We look for the pressure at which the density of MnZnAlCu (P4mm) reaches 7.2 g/cm³, within 0.1 g/cm³, and answer this with PBE calculations in Quantum ESPRESSO 7.5. At present the workflow accepts just the settings 0, 4, 8 and 12 GPa.

Our first run uses 8 GPa and returns 7.0 g/cm³.

The result so far is too low. Since pressure raises the density, the search moves to 12 GPa, which gives 7.2 g/cm³. We meet the target of 7.2 g/cm³ at 12 GPa, with 7.2 g/cm³. This takes two runs altogether.